We searched 10 crystals of space group P2_1/c for one with a band gap of 5.22 eV (within 0.20 eV). Candidates were calculated one after another with PBE in GPAW. We did not relax the structures again. They had been relaxed earlier with PBEsol. The mean atomic mass was already known for every candidate and is listed below.

| candidate | mean atomic mass (u) |
|---|---|
| TiSnO4 | 38 |
| CoCuTe4 | 105 |
| NbNO | 41 |
| ZrSiO4 | 31 |
| MgAlPO5 | 20 |
| TiSiO4 | 23 |
| LuPO4 | 45 |
| HfSiO4 | 45 |
| HfVO4 | 49 |
| CrInBr3 | 81 |

The choice followed earlier results for crystals of space group P2_1/c, in which a higher mean atomic mass was mostly accompanied by a smaller band gap.

The first candidate was CoCuTe4, and its band gap came out as 0.00 eV. The result fell short of the target, so we went to TiSnO4, whose mean atomic mass of 38 u is lower. It gave 1.95 eV. The value was below the target. We moved to a lower mean atomic mass and took MgAlPO5 (20 u), which gave 5.10 eV. That matched the target of 5.22 eV, and no further crystals were checked.